At what pressure does TaP (NiAs type) reach a lattice parameter a of 3.2450 Å, within 0.0020 Å? I worked it out with PBE calculations in VASP 6.6.1. My runs are limited to 0, 2.5, 5 and 7.5 GPa, with nothing in between.

At 0 GPa the first calculation gives 3.2959 Å. At this point the value is too high. Since pressure usually shortens the lattice parameters, I moved to 2.5 GPa, which gave 3.2784 Å. From a linear estimate on the last two runs, the target should be at about 7.3 GPa. I went with 7.5 GPa, the nearest option, and it gives 3.2464 Å. Since this is within the tolerance, I ended the search here.